## Searching niobium-doped crystals that contain sulfur for a chosen substitution energy

Here the question is which of 10 niobium-doped crystals that contain sulfur reaches a substitution energy of -0.620 eV, within 0.030 eV. The candidates are calculated with MACE-MPA-0+D3(BJ) in MACE 0.3.16, one at a time. Each candidate's change in volume per atom has been calculated before, and the values are summarised below.

```
candidate   crystal structure                      defect  change in volume (%)
Mo4Se5S3                 P3m1  Nb-doped, cell of 36 atoms                   0.3
Ta3S5                      P1  Nb-doped, cell of 32 atoms                   0.4
Mo2TeS3                  P3m1  Nb-doped, cell of 24 atoms                  -0.1
WSeS                    P-6m2  Nb-doped, cell of 24 atoms                   1.1
WMo3S8                  P-6m2  Nb-doped, cell of 48 atoms                   0.3
W2MoS6                     Cm  Nb-doped, cell of 36 atoms                   0.2
MoSeS                   P-6m2  Nb-doped, cell of 24 atoms                   0.1
ZrSn2Se2S4               P3m1  Nb-doped, cell of 36 atoms                  -0.4
TaCuS3                   Pnma  Nb-doped, cell of 40 atoms                  -0.1
WMoSeS3                  P3m1  Nb-doped, cell of 36 atoms                   0.5
```

The choice is guided by earlier results for niobium-doped crystals that contain sulfur. In these, a larger change in volume per atom mostly comes with a lower substitution energy.

First we calculate Nb-doped Ta3S5 and obtain 0.014 eV. This is too high, so a crystal with a larger change in volume per atom comes next: Nb-doped WMoSeS3, with 0.5 %. It gives -0.626 eV. That is close enough to -0.620 eV, and the search ends with this crystal.